Using PBEsol in VASP 6.6.1, we look for the biaxial strain in the (100) plane at which the volume per atom of Ba3ZrTi2O9 (Cmm2) comes to 13.68 Å³, with a tolerance of 0.02 Å³. We can only run the calculations at -0.8, 0, +0.8 and +1.6 %.

The search starts at 0 %, where the result is 13.38 Å³. So far the result is too low. We know that stretching a crystal usually gives it more volume. This points to +0.8 %, which yields 13.53 Å³.

The last two runs suggest, by a straight line, that the target lies at about +1.60 %. We therefore run at +1.6 %, the closest available choice, and get 13.69 Å³. The run at +1.6 % gives 13.69 Å³ and so meets the target. In all, we make three runs.